At which biaxial strain in the (10-10) plane does the density of MoP (WC type) reach 7.150 g/cm³, within 0.020 g/cm³? This is answered by calculations with PBE in CP2K 2026.2. Calculations are available only at the following settings: -2, -1, 0, +1 and +2 %.

Run 1 is made at 0 %. It gives 7.242 g/cm³. The present result is too high, and stretching a crystal usually lowers its density. This points to +1 % as the next setting. There the value comes out at 7.155 g/cm³. That is within the tolerance, and no further run is needed.